Finding the pressure that gives TaMo7 (C2/m) a target density

I searched for the pressure that gives TaMo7 (C2/m) a density of 11.52 g/cm³, accepting a deviation of 0.03 g/cm³. All runs used PET-OMAD-S with UPET 0.3.1. No settings other than 0, 4, 8 and 16 GPa can be used for the runs.

At 0 GPa, the calculation gives 11.36 g/cm³. At this point the result is too low. It is known that pressure raises the density, so the search moves to 8 GPa. This gives 11.71 g/cm³.

A straight line through the last two runs reaches the target at about 3.7 GPa. The nearest available setting is 4 GPa, which gave 11.54 g/cm³. This lies within the tolerance, so the search ends here.